**Finding the biaxial strain in the (100) plane at which Si (Cmcm) reaches a target strain normal to the plane**

To find the biaxial strain in the (100) plane at which the strain normal to the plane of Si (Cmcm) is 1.84 %, within 0.20 %, I ran a series of calculations with PBEsol in GPAW. I should add that I can only run the calculations at -3, -1.5, +1.5 and +3 % and at nothing in between.

At +3 %, the first calculation came out at -1.21 %. Since the value was too low and a crystal that is stretched in a plane usually gets thinner across it, the sensible next step was +1.5 %. It gave -0.67 %.

Going on in the same direction, to -1.5 %, seemed the natural next step, since the last one had not gone far enough. The result there was 0.83 %. From a linear estimate based on the last two runs, the target should lie near -3.5 %, so I went to the nearest available setting, -3 %, and got 1.88 %. Since this lies within the tolerance, the search was complete after four runs.